### Tuning the in-plane stress of Si3GeSn2 (Imm2) through the biaxial strain in the (001) plane

To see where the in-plane stress of Si3GeSn2 (Imm2) comes to 0.747 GPa within 0.200 GPa, I varied the biaxial strain in the (001) plane and calculated each case with GFN1-xTB in tblite 0.8.0. Of all the settings, only -2, -1, +1 and +2 % are open to me for runs.

Starting at -2 %, I got a value of -1.578 GPa. The last result was too low, and since more stretching needs more tensile stress, +1 % was the sensible next setting. That run gave 0.848 GPa. This meets the target of 0.747 GPa within the tolerance, and I ended the search after two runs. Exactly 0.747 GPa should be reached near +0.88 %, interpolating between the results.